The task is to find the pressure at which Li2AgP (P6_3/mmc) has a lattice parameter a of 4.267 Å, to within 0.004 Å. The calculations use PBE in VASP 6.6.1. The choice of settings is limited to 0, 1.5, 3 and 4.5 GPa.

A first run at 0 GPa returns 4.352 Å. It is known that pressure usually shortens the lattice parameters. The value so far is too high, so the next run uses 1.5 GPa, with a result of 4.320 Å. The linear estimate from the last two runs is about 4.0 GPa. We use the closest setting, 4.5 GPa, and get 4.266 Å. The deviation from the target of 4.267 Å is within the tolerance, so no further runs are needed.